**Exercise: adjusting the pressure to set the lattice parameter c of ScZnTlC2 (P-4m2)**

Using VASP with RPBE, we search for the pressure at which the lattice parameter c of ScZnTlC2 (P-4m2) equals 5.503 Å within 0.020 Å. The runs are restricted to 0, 5, 10, 15 and 20 GPa, and no other settings can be used.

Starting at 0 GPa, we obtain 5.723 Å. The value so far is too high. Since pressure usually shortens the lattice parameters, the next setting should be 5 GPa, which gives 5.500 Å. This result is close enough to the target, so no further runs are needed.